Work function screening across films that contain zirconium

Target: work function equal to 3.42 eV within 0.07 eV, among 14 films that contain zirconium. Method PBEsol, code VASP, one candidate per run.

For reference, here is the mean nearest-neighbour distance of every candidate, taken from earlier calculations:

\begin{tabular}{lrrr}
\hline
candidate & crystal structure & film & mean nearest-neighbour distance (Å) \\
\hline
ZrNi(010) & – & 10 Å, Zr at the surface & 2.607 \\
ZrSiTe(100) & P4/nmm & 5.5 Å & 2.727 \\
ZrNbCN(11-20) & R3m & 9.6 Å & 2.145 \\
ZrNi4As2(001) & P4\_2/mnm & 3.7 Å & 2.373 \\
ZrN(110) & rock salt & 6.4 Å & 2.167 \\
Zr2InC(11-20) & P6\_3/mmc & 8.3 Å & 2.407 \\
Sc2Zr3(11-20) & – & 8 Å, Sc at the surface & 3.014 \\
Zr2VN3(010) & Immm & 4.5 Å & 2.139 \\
ZrHfNi2(001) & – & 8 Å, Zr at the surface & 2.546 \\
Zr2N(100) & rutile & 5.4 Å & 2.186 \\
ZrTiN(100) & Pmn2\_1 & 7.9 Å & 2.051 \\
Zr2HfNi3(010) & – & 15 Å, Hf at the surface & 2.604 \\
ZrTiN2(110) & P4/mmm & 6.6 Å & 2.135 \\
ZrAlNi(10-10) & P-62m & 11.8 Å & 2.527 \\
\hline
\end{tabular}

For films that contain zirconium, previous results show a trend: larger mean nearest-neighbour distance, mostly larger work function. The choice of candidates follows it.

The calculated work function of ZrTiN(100), the first candidate, is 3.11 eV.

Since the value is too low, a larger mean nearest-neighbour distance is needed. Zr2N(100), with 2.186 Å, gives 3.46 eV.

This crystal meets the target within the tolerance. Total: two runs.